## Screening of films with (11-20) faces by electron affinity

A crystal with an electron affinity of 2.321 eV (tolerance 0.100 eV) is sought among 11 films with (11-20) faces. Each candidate is calculated in turn, using optB86b-vdW in VASP 6.6.1. Geometries: relaxed earlier with PBEsol. For reference, the band gap of each candidate, known from previous calculations, is tabulated here.

| candidate | crystal structure | film | band gap (eV) |
|---|---|---|---|
| Ge2TeS(11-20) | R3m | 6.0 Å | 0.52 |
| NaAlO2(11-20) | R-3m | 8.6 Å | 2.93 |
| Ga2AsN(11-20) | P3m1 | 7.1 Å | 0.59 |
| ZnAlPS(11-20) | – | 13 Å, P at the surface | 1.79 |
| CuScO2(11-20) | P6_3/mmc | 8.0 Å | 2.12 |
| AlTlAsP(11-20) | P3m1 | 8.2 Å | 0.98 |
| GaAgBrN(11-20) | R3m | 10.0 Å | 0.71 |
| MnTe(11-20) | wurtzite | 4.4 Å | 0.26 |
| Hg2Pb3Te5(11-20) | – | 11 Å, Hg at the surface | 0.24 |
| Zn7Al7P5S7N2(11-20) | – | 13 Å, N at the surface | 1.73 |
| MgCd2S3(11-20) | P3m1 | 6.1 Å | 2.14 |

Earlier results for films with (11-20) faces show that those with a larger band gap mostly have a smaller electron affinity. This trend, which holds for films with (11-20) faces, was used to guide the choice.

The search begins with NaAlO2(11-20), which gives 2.212 eV. Below target, hence a candidate with a smaller band gap: CuScO2(11-20) (band gap 2.12 eV) gives 2.289 eV. This result meets the target of 2.321 eV, so the crystal sought has been found, after two runs.